# On the pressure required for a given lattice parameter c of Zr (hcp)

The question considered here is which pressure gives Zr (hcp) a lattice parameter c of 5.0934 Å, to within 0.0040 Å. It is answered with r2SCAN calculations carried out in the unnamed code. The set of settings at which calculations were possible is limited to 0, 2, 4 and 6 GPa.

Calculated at 0 GPa, the value is 5.1517 Å. The search has so far produced a value that is too high. As pressure usually shortens the lattice parameters, the next run is made at 2 GPa, which returns 5.1204 Å. A straight line through the preceding two runs meets the target at approximately 3.7 GPa. Since 4 GPa is the nearest setting available, the calculation is made there, giving 5.0916 Å. This lies within the tolerance around the target of 5.0934 Å, and the search ends after three runs.